**Search over strain along [0001] under uniaxial stress for a set volume per atom of Mg2ZnO3 (P-3m1)**

Mg2ZnO3 (P-3m1): which strain along [0001] under uniaxial stress gives a volume per atom of 9.59 Å³, to within 0.01 Å³? Calculations with PET-OMat-S+D3(BJ) in UPET 0.3.1 should answer this. The available settings are -1.6, -0.8, 0, +0.8 and +1.6 %. No runs are possible between or beyond them.

Starting at 0 % gives 9.55 Å³. As the value is too low and stretching a crystal usually gives it more volume, the search moves to +1.6 %. This gives 9.64 Å³.

The last two runs, joined by a straight line, meet the target at roughly +0.71 %. Using +0.8 %, the nearest available, gives 9.59 Å³. That meets the target of 9.59 Å³ within tolerance. No further runs needed.